**Finding the biaxial strain in the (001) plane at which SrLi3AlTe4 (P-43m) reaches a target strain normal to the plane**

Exercise: at which biaxial strain in the (001) plane does the strain normal to the plane of SrLi3AlTe4 (P-43m) reach 1.944 %, within 0.200 %? Calculations with PBE in VASP answer this. Only the settings -2, -1, +1 and +2 % can be used for runs.

A first run at +2 % yields -1.912 %. So far the result is too low, and a crystal that is stretched in a plane usually gets thinner across it. This points to +1 %, which gives -0.959 %.

Drawing a straight line through the last two points puts the target near -2.0 %. We run the nearest setting, -2 %, and get 1.941 %. Close enough to 1.944 %, within the tolerance. Done.